Finding the pressure that gives La2WS6 (R-3) a set density

Target: a density of 5.626 g/cm³ for La2WS6 (R-3), within 0.030 g/cm³. Calculations with PET-OMAD-S in UPET search over pressure. Only the settings 0, 1.5, 3 and 4.5 GPa are available for runs.

The search starts at 0 GPa and gets 5.347 g/cm³.

So far the result is too low, and pressure raises the density. The search therefore moves to 1.5 GPa: 5.615 g/cm³.

That meets the target of 5.626 g/cm³ within tolerance. The search stops here, after two runs.